For Zr3Si3N8 (C2), the lattice parameter a depends on the pressure. We look for the setting that gives 9.033 Å, within 0.010 Å, using PET-OMAD-S+D3(BJ) in UPET. Not every setting can be computed. The runs are limited to 0, 4, 8 and 12 GPa.

The search begins at 0 GPa, and this run gives 9.220 Å. Here the result is too high. Since pressure usually shortens the lattice parameters, we can tell where to look rather than guess. The next run uses 8 GPa, and it yields 9.054 Å.

The last step went the right way but not far enough. The next run goes further, to 12 GPa, and gives 9.004 Å. No available setting meets the target. Between the neighbours 8 GPa and 12 GPa the result crosses 9.033 Å, but both miss it by more than the tolerance. The nearer one is 8 GPa, which gives 9.054 Å. Drawing a straight line between them, we would expect the target at about 9.7 GPa.